Finding the strain along [0001] under uniaxial stress that gives Zn4CdSe4S (R3m) the wanted volume per atom

Here we search for the strain along [0001] under uniaxial stress at which the volume per atom of Zn4CdSe4S (R3m) equals 23.933 Å³ to within 0.010 Å³, using PBE in SIESTA. We can only run the calculation at -1.5, -0.75, 0, +0.75 and +1.5 %.

To begin with, we calculate at 0 % and get 23.860 Å³. With the value too low at this point, the physics helps: stretching a crystal usually gives it more volume. Following that, the next setting is +0.75 %, which gave 23.939 Å³. That is within the tolerance, so the search stops here. An interpolation between the runs suggests that exactly 23.933 Å³ corresponds to about +0.693 %.